Matching a desired bulk modulus within a set of crystals with the zinc-blende structure

To find a crystal among 11 crystals with the zinc-blende structure whose bulk modulus is 55.5 GPa, within 4.0 GPa, we run SevenNet-l3i5 calculations in SevenNet 0.13.0 for one candidate at a time. We begin from the mean nearest-neighbour distance of each candidate, known from earlier calculations and shown in the table below.

```
candidate  mean nearest-neighbour distance (Å)
ZnSe                                      2.49
AlAs                                      2.48
GePb                                      2.79
HfC                                       2.18
GeSn                                      2.66
SiGe                                      2.42
ZnO                                       2.00
BP                                        1.97
InAs                                      2.68
GaP                                       2.38
ZnS                                       2.36
```

The choice is guided by a trend seen in earlier results for crystals with the zinc-blende structure: a larger mean nearest-neighbour distance mostly comes with a lower bulk modulus.

The first candidate is InAs, and its bulk modulus comes out as 49.1 GPa. Being below the target, this points to a smaller mean nearest-neighbour distance, so we try GeSn at 2.66 Å. It yields 54.8 GPa. This settles the question: GeSn gives 54.8 GPa, close enough to 55.5 GPa, after two runs.